Using PET-OMat-S in UPET, we calculate the substitution energy of 15 lead-doped crystals one by one until one reaches 3.35 eV within 0.20 eV.

Earlier calculations give the following change in volume per atom for the candidates:

```
candidate    crystal structure                                                               defect  change in volume (%)
Nb                         bcc                                           Pb-doped, cell of 32 atoms                   1.0
GaCu2Bi                  P-6m2                                           Pb-doped, cell of 32 atoms                  -0.1
MgIn2                   I4/mmm                                           Pb-doped, cell of 27 atoms                   2.3
ZnAl                      R-3m                                           Pb-doped, cell of 32 atoms                   4.4
ZnS                zinc blende                                           Pb-doped, cell of 32 atoms                   3.8
FeCo2Si                Heusler                                           Pb-doped, cell of 32 atoms                   3.5
Li2MgBi                 P4/mmm                                           Pb-doped, cell of 32 atoms                  -0.2
AlGa3O6                     Cm                                           Pb-doped, cell of 30 atoms                   4.9
KAlF4                    I-4m2                                           Pb-doped, cell of 48 atoms                   0.3
ScZnGaO4                   R3m                                           Pb-doped, cell of 28 atoms                   3.3
LiH                       R-3m  Pb-doped, −2.4% biaxial strain in the (111) plane, cell of 32 atoms                   8.0
NaInSe2                   R-3m                                           Pb-doped, cell of 28 atoms                   1.7
Ga4In3P7                    Cm                                           Pb-doped, cell of 28 atoms                   1.2
AlGa5Sb3As3                 R3                                           Pb-doped, cell of 24 atoms                   3.2
MnAl12                    Im-3                                           Pb-doped, cell of 26 atoms                   3.4
```

The choice is guided by earlier results for lead-doped crystals: there, a larger change in volume per atom mostly means a higher substitution energy.

The first calculation, for Pb-doped GaCu2Bi, gives 0.05 eV. Since the value is too low, we pick Pb-doped FeCo2Si, whose change in volume per atom is larger at 3.5 %. The result is 3.38 eV. The target of 3.35 eV is met, and the search ends with this crystal.